Goal: find the biaxial strain in the (0001) plane at which the volume per atom of Sr2Hf7O16 (R-3) reaches 12.571 Å³, within 0.020 Å³. Calculated with MACE-MPA-0 in MACE. The available settings are -2.25, -1.5, -0.75 and 0 %. Nothing in between can be run.

Initial setting 0 %. Got 12.696 Å³. Value too high at this point. Stretching a crystal usually gives it more volume, so we try -1.5 % next. The run gives 12.473 Å³. A line through the last two points hits the target near -0.84 %. Closest option is -0.75 %. Got 12.583 Å³. The result is within the tolerance. The search is finished after three runs.